### Finding the biaxial strain in the (010) plane that gives Si4Sn (Cm) a chosen mean nearest-neighbour distance

For Si4Sn (Cm), the mean nearest-neighbour distance should reach 2.433 Å, within 0.001 Å. The task is to find the biaxial strain in the (010) plane at which this happens. Each run is a MACE-MPA-0 calculation in MACE. The calculations can only be done at -1, -0.5, 0, +0.5 and +1 %.

A first run is made at 0 %. It gives 2.420 Å. So far the result is too low. Since stretching a crystal usually moves its atoms apart, the next setting should be +1 %. The run with +1 % gives 2.433 Å. The target of 2.433 Å is met within the tolerance. The search took two runs.